Out of 12 crystals that contain hafnium, I looked for one with a density of 8.3 g/cm³, within 0.2 g/cm³. Each candidate was calculated in turn using PBEsol in GPAW.

For each candidate, the known mean atomic mass is shown in the table below.

| candidate | structure | mean atomic mass (u) |
|---|---|---|
| MgHfAl2O6 | R32 | 35.3 |
| MgHf2Nb | Pmm2 | 118.5 |
| CaHf2PbO6 | Pmm2 | 70.0 |
| ZrHf4TiN4 | Pm | 90.9 |
| Zr2HfN3 | P-6m2 | 67.2 |
| Zr2HfSnSe8 | I-4 | 92.6 |
| ZrHfCd2O6 | R3 | 59.1 |
| Sr2ZrHfN4 | C2/m | 62.6 |
| HfNi4Sn | F-43m | 88.7 |
| HfSi3C4 | P-4m2 | 38.8 |
| HfRu2N3 | P-3m1 | 70.4 |
| Ba3Hf2TiO9 | P4/mmm | 64.1 |

Among crystals that contain hafnium, previous results show that the density is mostly higher where the mean atomic mass is higher, so the choice was guided by the mean atomic mass. I began with HfRu2N3, which gives 11.7 g/cm³. As this is too high, a crystal with a lower mean atomic mass was needed, and MgHfAl2O6, at 35.3 u, gives 6.2 g/cm³. A linear estimate based on the last two results suggests a mean atomic mass of about 48.7 u. Of the remaining crystals, HfSi3C4 (38.8 u) lies nearest to this, and its result is 5.5 g/cm³. HfSi3C4 gives a result further from the target, which goes against the rule of thumb and shows that the mean atomic mass is not all that counts. The search continues below. Since the result is too low, I moved to CaHf2PbO6, whose mean atomic mass is higher at 70.0 u, and this gives 8.3 g/cm³. The result is within the tolerance of the target, which means this is the crystal being looked for. The search took four runs.